Using tblite 0.8.0 with GFN1-xTB, we search for the strain along [0001] under uniaxial stress at which the mean nearest-neighbour distance of Si2Ge3Sn (P3m1) equals 2.480 Å to within 0.001 Å. Calculations can be run only at the settings -2, -1, 0, +1 and +2 %.

The first run, at 0 %, gives 2.472 Å. The result is too low. Physics helps with the next choice here: stretching a crystal usually moves its atoms apart. Following this, we move to +2 %, which gives 2.486 Å. A straight line through the last two runs reaches the target at about +1.1 %. The nearest setting available is +1 %, which gives 2.480 Å. The result is within the tolerance of the target value, so no further runs are needed. In total the search took three runs.